The goal is the share of As replaced by P that brings the lattice parameter a of GaAlAs2 (P-4m2) to 3.9423 Å, with a tolerance of 0.0070 Å. The runs use r2SCAN in the unnamed plane-wave code. Our setup supports runs at 0, 25, 50, 75 and 100 % only.

The search begins at 75 %, with a result of 3.9024 Å. The value lies below the target. A single run gives no direction, so we try 25 % next and obtain 3.9759 Å. A straight line through the two latest results meets the target near 48 %, so the next run uses 50 % and returns 3.9393 Å. The result matches the target of 3.9423 Å within the tolerance, and the search stops after three runs.

The following table collects every run from this report in the order of execution.

| share replaced (%) | a (Å) |
|---|---|
| 75 | 3.9024 |
| 25 | 3.9759 |
| 50 | 3.9393 |